Using VASP with HSE06, candidates among 9 films with (11-20) faces are calculated one by one until one has an electron affinity of 1.2 eV, within 0.1 eV. Relaxation of the structures was done separately, with PBEsol, before the runs listed here. The table below gives the band gap of the candidates as found in earlier calculations.

```
candidate          crystal structure    film  band gap (eV)
PbS(11-20)                 NiAs type  10.2 Å          0.217
NaS(11-20)                  P6_3/mmc   6.7 Å          2.440
Ga3SbAs2(11-20)                 P3m1   6.2 Å          0.700
MgGeN2(11-20)                   P3m1   6.4 Å          2.247
Zn2CdTe2Se(11-20)               P3m1   8.5 Å          2.521
ZnCd2Te3(11-20)                 P3m1   4.5 Å          2.893
Mg2ZnCdO4(11-20)                P3m1   5.0 Å          3.287
KLuF4(11-20)                    R-3m   3.9 Å          8.366
GaIn2As2P(11-20)                P3m1   4.2 Å          2.311
```

Guide for the choice: in earlier results for films with (11-20) faces, a larger band gap mostly comes with a smaller electron affinity. First candidate: Zn2CdTe2Se(11-20), with an electron affinity of 3.4 eV. The result is above target. Next comes Mg2ZnCdO4(11-20), whose band gap is larger at 3.287 eV, and it gives 3.3 eV. Since the value is too high, a crystal with a larger band gap is chosen next. This is KLuF4(11-20), with 8.366 eV, and it gives 1.2 eV. That matches. Search done after three runs.